Searching among crystals with the rock-salt structure for a target minimum direct gap

Among 16 crystals with the rock-salt structure, we look for a minimum direct gap of 6.28 eV, allowing a tolerance of 0.20 eV. The minimum direct gap is computed with PBE0@PBE in GPAW, one candidate at a time. All structures used here were relaxed beforehand with PBEsol. The table below lists the known mean atomic mass of every candidate.

| candidate | mean atomic mass (u) |
|---|---|
| LiBr | 43.4 |
| BaSe | 108.2 |
| LiF | 13.0 |
| RbCl | 60.5 |
| RbH | 43.2 |
| PbSe | 143.1 |
| ZnO | 40.7 |
| NaBr | 51.4 |
| NaCl | 29.2 |
| BaS | 84.7 |
| MgS | 28.2 |
| KCl | 37.3 |
| RbI | 106.2 |
| CsBr | 106.4 |
| KF | 29.0 |
| NaF | 21.0 |

In crystals with the rock-salt structure, as earlier results show, those with a higher mean atomic mass mostly have a smaller minimum direct gap. The search is directed accordingly. For RbI, the first candidate, the minimum direct gap comes out as 5.61 eV. With the result below the target, we continue with BaS, whose mean atomic mass is lower at 84.7 u. It gives 3.89 eV. The calculation for BaS does not follow the rule of thumb, since the result moves away from the target. Other factors besides the mean atomic mass matter, so we continue. Since the result is too low, the next candidate should have a lower mean atomic mass. We choose NaBr, with 51.4 u, and obtain 6.11 eV. This crystal matches the target of 6.28 eV within the tolerance and is the one that was looked for.